Calculations with SevenNet-l3i5 in SevenNet are used to find at which biaxial strain in the (001) plane the density of W3MoO12 (I4mm) comes to 5.916 g/cm³, within 0.010 g/cm³. The available settings are -2.4, -1.2, 0, +1.2 and +2.4 %. No other settings can be run.

The first run, at +2.4 %, gives 5.828 g/cm³.

The current result is too low. It is known that stretching a crystal usually lowers its density. This points to +1.2 %, which gives 5.919 g/cm³.

The target is met within the tolerance, and the search is complete.